**Target density of Si3N4 (Fd-3m): scan over pressure**

The density of Si3N4 (Fd-3m) was to be brought to 3.969 g/cm³, within 0.004 g/cm³, by choice of the pressure. The runs used RPBE in SIESTA. Only the settings 0, 1.5, 3, 4.5 and 6 GPa were available for the runs.

The search began at 0 GPa, which gave 3.887 g/cm³. Because pressure raises the density and the value so far was too low, the setting 3 GPa was tried next. It gave 3.929 g/cm³. A straight line through the last two runs reached the target at about 5.9 GPa. The nearest setting available, 6 GPa, gave 3.970 g/cm³. The value lay within the tolerance, which ended the search.